Matching a target density in Si3N4 (Fd-3m) by varying the biaxial strain in the (110) plane

For Si3N4 (Fd-3m), a density of 3.90 g/cm³ is wanted, within 0.01 g/cm³. The biaxial strain in the (110) plane that gives it is found from PET-OMAD-S calculations in UPET 0.3.1. The runs are limited to -1.6, -0.8, 0, +0.8 and +1.6 %.

At -1.6 %, a first value of 4.11 g/cm³ is obtained. The present value is too high. The side to search is set by a known relation: stretching a crystal usually lowers its density. Accordingly -0.8 % is used. It yields 4.06 g/cm³. A straight line through the last two results points to about +1.76 %. The closest available setting, +1.6 %, gives 3.90 g/cm³. This is within the tolerance, and the search ends.